For MgC2 (I4/mmm), the minimum direct gap is to be brought to 2.848 eV within 0.020 eV by choosing the thickness of a film with (001) faces. Runs use PBE in CP2K. The structures used here were relaxed in advance at the r2SCAN level. The choice is restricted to 8.4, 11.2, 14.1 and 16.9 Å.

The search begins at 14.1 Å, which gives 2.468 eV. This falls short, but a single run gives no direction. A second run, at 16.9 Å, gives 2.374 eV. The step took the value further off. On the other side, at 11.2 Å, the result is 2.641 eV. The step was in the right direction but fell short. A run at 8.4 Å gives 2.845 eV. That is within the tolerance, so the search ends here.